## Among crystals that contain gallium: a crystal with a target effective electron mass

For 12 crystals that contain gallium, an effective electron mass of 0.19 mₑ is sought, within 0.01 mₑ. One candidate at a time is calculated, using PBE+D3 in SIESTA 5.4.2. Relaxation of the structures was done beforehand, with PBE.

Earlier work provides minimum direct gap for each candidate, as listed in the following table.

```
candidate           minimum direct gap (eV)
AlGaIn2S6 (Cm)                         1.33
AlGaIn2Se6 (Cm)                        0.86
AlGaO3 (R3c)                           3.66
AlGaIn2O6 (R3)                         1.93
AlGaInAs3 (Cm)                         0.44
Al2Ga3InN6 (P-4m2)                     1.49
Ga10SbAsP8 (Pm)                        0.40
LuAl2GaO6 (R3)                         3.75
Al3GaIn2N6 (Cm)                        1.54
AlGa4P5 (I-4)                          2.09
Ga3In4P7 (R3m)                         0.61
AlGa2InO6 (R3)                         2.46
```

It has been found for crystals that contain gallium that, where the minimum direct gap is larger, the effective electron mass is mostly larger as well. This guides the search.

A first calculation is made for Ga3In4P7. It gives 0.07 mₑ. The value is too low. The next candidate, AlGaIn2O6, has a larger minimum direct gap (1.93 eV). For it, 0.21 mₑ is obtained. A linear estimate points to a minimum direct gap of about 1.74 eV. Among the remaining crystals, Al3GaIn2N6 is closest (1.54 eV). For it, 0.19 mₑ is found. This crystal is accordingly the one looked for, and no further crystals are examined.